I searched 12 crystals that contain gallium for a maximum zone-centre phonon frequency without LO shift of 356.84 cm⁻¹ within 20.00 cm⁻¹. The maximum zone-centre phonon frequency without LO shift of each candidate was computed individually with PET-OMAD-S+D3(BJ) in UPET. The table below lists the bulk modulus of each candidate, taken from earlier calculations.

| candidate | bulk modulus (GPa) |
|---|---|
| GaIn2Sb3 (Imm2) | 46.96 |
| ScAl4GaN6 (Cm) | 188.55 |
| GaB5N6 (P-62m) | 128.29 |
| AlGaInP3 (Imm2) | 80.27 |
| GaInSb2 (P3m1) | 48.65 |
| Ga5In2P7 (R3m) | 78.67 |
| YGaN2 (Pmc2_1) | 138.31 |
| GaInAsN (P3m1) | 91.77 |
| Ga2AsP (P3m1) | 77.69 |
| GaIn4Sb2As3 (Cm) | 54.21 |
| AlGaPN (P3m1) | 120.15 |
| AlGa3InN5 (Cm) | 186.49 |

Among crystals that contain gallium, a higher bulk modulus has mostly gone with a higher maximum zone-centre phonon frequency without LO shift in earlier results. This guided the choice of candidates. I began with AlGaInP3, which gave 434.72 cm⁻¹. To bring the value down, I chose Ga2AsP, whose bulk modulus is lower at 77.69 GPa. Its result was 352.60 cm⁻¹. That places the crystal within the tolerance, and the search among the candidates ended there.